Task: find the number of layers at which WSe2 (P6_3/mmc) has a minimum direct gap of 1.546 eV (tolerance 0.004 eV). Calculations are run with r2SCAN+rVV10 in VASP 6.6.1. The calculations used structures previously relaxed with rVV10. The available settings are limited to 1, 2, 3 and 4 layers.

At 2 layers, 1.567 eV is obtained. Too high, but one run does not show which way to go. At 4 layers, 1.535 eV is obtained. The results at 2 layers and 4 layers bracket the target. 3 layers, between them, gives 1.545 eV. This falls within the tolerance, so no further settings were tried.